We now seek, among 15 crystals that contain magnesium, a crystal with a transverse speed of sound of 1.9 km/s, allowing 0.1 km/s. The transverse speed of sound is obtained with PET-OMat-S in UPET for one candidate after another.

We begin from the volume per atom of the candidates, available from earlier calculations and listed below.

```
candidate          structure  volume per atom (Å³)
MgPd3             Cu3Au type                  15.6
GdMgIr4                F-43m                  17.5
MgAuSb          half-Heusler                  23.2
Mg2VO3                  Immm                  10.1
NaLiMgMn3O8              R3m                  11.0
Mg4HfSi2SnN8              P1                  12.5
Mg2SeS                  P3m1                  25.0
Mg3InC                 Pm-3m                  18.2
Mg8Si3Ge               Pm-3m                  21.6
Mg2SiGeN4                 Pc                  11.5
MgCdNi4O8              I-4m2                  10.9
Sr2Mg3CdBi2Sb2            Cm                  31.9
CaMgAsCl                Pmm2                  24.9
Mg2Mn2N               P4/mmm                  14.2
MgCuSe2                  R3m                  23.8
```

In earlier results for crystals that contain magnesium, the crystals whose volume per atom is larger mostly have a transverse speed of sound that is lower. This trend guides the choice. We begin with Mg3InC and obtain 3.1 km/s. This is too high, so the next candidate should have a larger volume per atom: CaMgAsCl, with a volume per atom of 24.9 Å³. It gives 2.8 km/s. Since the value is too high, the next candidate is Sr2Mg3CdBi2Sb2, with a larger volume per atom of 31.9 Å³. Its result is 1.9 km/s. With this, the crystal that matches the target of 1.9 km/s has been found.